## Searching crystals of space group I-4 for a crystal with a chosen minimum direct gap

One of 12 crystals of space group I-4 is wanted with a minimum direct gap of 2.82 eV, within 0.20 eV. Candidates are calculated one at a time with HSE06@PBE, using GPAW. The structures themselves were not optimized in this step but had already been relaxed with PBE. For every candidate, the mean atomic mass is known in advance and given in the following table.

<table>
<tr><th>candidate</th><th>mean atomic mass (u)</th></tr>
<tr><td>GeSnO4</td><td>42.6</td></tr>
<tr><td>Ga2CdTe4</td><td>108.9</td></tr>
<tr><td>Ga2HgTe4</td><td>121.5</td></tr>
<tr><td>GaPSe4</td><td>69.4</td></tr>
<tr><td>ZrHfSn2O8</td><td>52.9</td></tr>
<tr><td>LiZnPS4</td><td>33.1</td></tr>
<tr><td>SnCO4</td><td>32.5</td></tr>
<tr><td>LiGeBO4</td><td>22.1</td></tr>
<tr><td>ZrHfSiGeO8</td><td>41.5</td></tr>
<tr><td>Zr2HfSiO8</td><td>43.1</td></tr>
<tr><td>ZnSO4</td><td>26.9</td></tr>
<tr><td>GaAuGeSe4</td><td>93.6</td></tr>
</table>

In earlier calculations on crystals of space group I-4, a higher mean atomic mass has mostly been accompanied by a smaller minimum direct gap, which gives the search a sensible direction.

To start with, SnCO4 is calculated and gives 4.87 eV.

Being too high, the result points towards a higher mean atomic mass, so GaPSe4 is tried next. Its mean atomic mass is 69.4 u, and it yields 2.78 eV.

At 2.78 eV, GaPSe4 hits the target, and it took two runs to find it.